Search over pressure for a target lattice parameter a in MgZnO2 (R3m)

The task was to find the pressure at which the lattice parameter a of MgZnO2 (R3m) reached 3.23 Å, within 0.01 Å. This was determined with rigid-ion Morse calculations in LAMMPS 22 Jul 2025. The available runs covered 0, 2, 4 and 8 GPa, and nothing in between or beyond.

A first calculation at 4 GPa returned 3.20 Å. The last result was too low. The next setting, 0 GPa, was chosen on the side indicated by the fact that pressure usually shortens the lattice parameters. It gave 3.23 Å. That value lay within the tolerance, and the search was closed.